The task is to find the pressure at which Al2PN (P3m1) has a lattice parameter c of 5.6601 Å, to within 0.0040 Å. The calculations use r2SCANh in VASP. We can only run the calculation at the following settings: 0, 2.5, 5 and 7.5 GPa.

At 0 GPa, the starting point, the result is 5.7411 Å. So far the result is too high. We know that pressure usually shortens the lattice parameters, and this tells us which side to move to. The next setting is 2.5 GPa, and it gives 5.7121 Å. Drawing a straight line through the last two points, we expect the target at about 7.0 GPa. At 7.5 GPa, the nearest setting we can use, the result is 5.6596 Å. With this, we are within the tolerance of the target, and no further runs are needed.